We look for an ionisation energy of 6.282 eV, to within 0.100 eV, among 16 films with (100) faces, calculating the candidates one by one with PBE in Quantum ESPRESSO. The following table summarises what earlier calculations tell us about the band gap of each candidate.

| candidate | crystal structure | film | band gap (eV) |
|---|---|---|---|
| MgH2(100) | rutile | 11.3 Å | 3.302 |
| CaLaAlO4(100) | I4mm | 7.5 Å | 3.160 |
| ZrTiO4(100) | C2/m | 5.1 Å | 2.303 |
| CaMnO3(100) | Pnma | 10.7 Å | 0.349 |
| TiGeO4(100) | Cmmm | 9.7 Å | 1.036 |
| Al2InP3(100) | Cmc2_1 | 12.0 Å | 1.786 |
| ScGaO3(100) | Pnma | 10.8 Å | 2.591 |
| NbMnO4(100) | I-4m2 | 3.9 Å | 1.094 |
| SrAgSeF(100) | P4/nmm | 10.5 Å | 0.674 |
| In3Sb2As(100) | I-4m2 | 9.2 Å | 0.568 |
| YTaO4(100) | I-4m2 | 6.0 Å | 1.753 |
| TiSiO4(100) | Pmn2_1 | 5.7 Å | 2.888 |
| SiSnSeO3(100) | – | 9 Å, Se at the surface | 0.464 |
| Sc5GaN6(100) | C2/m | 13.5 Å | 0.268 |
| SnPb4SeS4(100) | I4mm | 6.4 Å | 0.479 |
| Si2GeC(100) | Pmn2_1 | 6.9 Å | 0.374 |

Within films with (100) faces, earlier results show the band gaps and ionisation energies mostly rising together, with a larger band gap usually meaning a higher ionisation energy. This is what guides our choice.

The first candidate is Sc5GaN6(100), and its ionisation energy comes out as 3.519 eV. That is too low, so next comes a crystal with a larger band gap: TiSiO4(100), whose band gap is 2.888 eV. It gives 7.366 eV. The straight line through the last two results meets the target at a band gap of about 2.150 eV, so ZrTiO4(100), with 2.303 eV, comes next. It gives 5.930 eV. A linear estimate from the last two results places the target near a band gap of 2.446 eV. The closest remaining candidate is ScGaO3(100), at 2.591 eV, which gives 6.325 eV. Its value matches the target of 6.282 eV within the tolerance, so this is the crystal the search was meant to find.